I wanted to find the share of Li replaced by Na at which LiH (rock salt) has a Young's modulus of 60.2 GPa, give or take 4.0 GPa, and used PBE in Quantum ESPRESSO to get there. I can only run the calculations at 0, 25, 75 and 100 %, so the answer has to come from one of those settings.

I started at 25 % and got 71.5 GPa. That is too high, and one run doesn't tell me which way to go, so I made a second run at 100 %. It gives 45.4 GPa. A straight line through the last two runs reaches the target at about 57 %. The nearest setting I can use is 75 %, which gives 50.8 GPa. I ended up bracketing 60.2 GPa between 25 % and 75 %. These are adjacent settings and neither gets within the tolerance. Of the two, 75 % comes closest at 50.8 GPa, and linear interpolation puts the target at about 52 %.